Which biaxial strain in the (010) plane gives Sb4Te5Se (Cm) the wanted minimum direct gap

I looked for the biaxial strain in the (010) plane at which the minimum direct gap of Sb4Te5Se (Cm) comes to 0.237 eV, within 0.005 eV, using r2SCAN+D3(BJ) in VASP. We can only run the calculations at -1, -0.5, 0, +0.5 and +1 %.

I started at 0 %, which gives 0.263 eV. The value lies above the target. To learn which way to go, a second run was made at +0.5 %, giving 0.282 eV. A straight line through the last two runs reaches the target at about -0.68 %. The nearest available setting is -0.5 %, which gives 0.235 eV. The result is within the tolerance. The search is finished after three runs.